Which of 12 crystals that contain titanium has a Young's modulus of 118 GPa, to within 10 GPa? The Young's modulus is calculated for one candidate at a time, with PET-OMat-S in UPET.

For each candidate the formation energy is known from earlier work, and the values are shown below.

| candidate | structure | formation energy (eV/atom) |
|---|---|---|
| HfTiPd6 | P4/mmm | −0.7614 |
| Hf2Ti2NbN5 | R3m | −1.6116 |
| HfTiNb2Ge8 | C222 | −0.3931 |
| Ti3WSi8 | Amm2 | −0.4160 |
| Ti7Nb2 | P-6m2 | 0.0449 |
| MgTiPt2 | P4/mmm | −0.8886 |
| TiTaNbSi6 | P2 | −0.5181 |
| Ti4Pt3RuSi8 | Pm | −0.5054 |
| Ti3NbN4 | I4/mmm | −1.5644 |
| Ti2Ta4NbVB8 | C2/m | −0.5610 |
| TiTaNbC3 | I4mm | −0.7196 |
| HfTiC | Cmmm | −0.6601 |

For crystals that contain titanium, previous calculations suggest that as the formation energy rises, the Young's modulus tends to fall. We choose the next candidate on that basis. For HfTiC, the first candidate, the calculated Young's modulus is 279 GPa. The value lies above the target, and the next choice is therefore Ti7Nb2, with a higher formation energy of 0.0449 eV/atom. Its result is 113 GPa. The target of 118 GPa is met within the tolerance, so this is the crystal we wanted.